Which biaxial strain in the (001) plane gives CaCO3 (Pnma) the wanted band gap

This search looks for the biaxial strain in the (001) plane at which the band gap of CaCO3 (Pnma) comes to 6.991 eV, within 0.007 eV, using HSE06@PBE in GPAW. Before these calculations, we relax all crystal structures with r2SCAN. The search is limited to the settings -1.6, -0.8, 0, +0.8 and +1.6 %.

A first run at 0 % returns 7.025 eV. Too high, and with only one run the right direction is unclear, so we probe +0.8 %, which returns 7.056 eV. From a linear estimate on the last two points, the target lies at about −0.88 %. The run at the nearest setting, −0.8 %, gives 6.989 eV. The target of 6.991 eV is met within the tolerance, so no further run is needed.